## Finding the pressure that sets the density of CoRuSb2O6 (P4mm)

This search looks for the pressure at which CoRuSb2O6 (P4mm) has a density of 6.74 g/cm³, within 0.03 g/cm³. Each run uses rev-vdW-DF2 in VASP 6.6.1. Runs are available only at 0, 1, 2 and 4 GPa.

At 0 GPa, the first run gives 6.45 g/cm³. So far the result is too low. Because pressure raises the density, the search moved to 1 GPa. That run gave 6.67 g/cm³. The result is closer but not yet there. A run further on, at 2 GPa, gives 6.74 g/cm³. The search finished after three runs. The last result is within the tolerance.